### Selecting among crystals that contain boron by maximum atomic orbital moment

There are 8 crystals that contain boron to choose from. The aim is a maximum atomic orbital moment of 0.05 μB, within 0.01 μB. Candidates are calculated one after the other with PBEsol+SOC in VASP 6.6.1. Before these calculations, the structures were relaxed with another method. That method was PBEsol. The table below gives the maximum atomic spin moment for each candidate. These values come from earlier calculations.

| candidate | structure | max. spin moment of an atom (μB) |
|---|---|---|
| Fe6Ge2B | P-62m | 2.3 |
| MnFeB | P4/mbm | 1.2 |
| Fe6SiGeB | P-6 | 2.2 |
| MnB2 | P6/mmm | 1.7 |
| FeCo3B4 | Pm | 0.8 |
| MnB | Cmcm | 1.7 |
| CrB2 | P6/mmm | 0.7 |
| SmB5C | P4mm | 5.5 |

Earlier results for crystals that contain boron show a pattern. Those with a larger maximum atomic spin moment mostly have a larger maximum atomic orbital moment. This guides our choice among them.

First, CrB2 is calculated. Its maximum atomic orbital moment is 0.01 μB.

This is below the target. A larger maximum atomic spin moment should help. FeCo3B4 has a maximum atomic spin moment of 0.8 μB, and its result is 0.01 μB.

The value is too low. We therefore choose a crystal with a larger maximum atomic spin moment. That crystal is MnFeB, with 1.2 μB. It gives 0.02 μB.

A linear estimate from the last two results points to a maximum atomic spin moment of about 2.4 μB. The closest remaining candidate is Fe6Ge2B, with 2.3 μB. Its result is 0.06 μB.

The value meets the target of 0.05 μB. The search ends with this crystal.